Goal: find the share of Sn replaced by Pb at which the formation energy of Si3Ge2Sn3C4 (Cm) is 0.682 eV/atom, give or take 0.009 eV/atom. The calculations are done with r2SCAN in VASP. The available settings are 0, 33.3, 66.7 and 100 %, and no others can be run.

The first result, at 33.3 %, is 0.603 eV/atom. That is too low, and from one run we cannot tell which way to go, so the second run is at 100 %. It gives 0.679 eV/atom. This is close enough to 0.682 eV/atom: 100 % gives 0.679 eV/atom. That makes two runs altogether.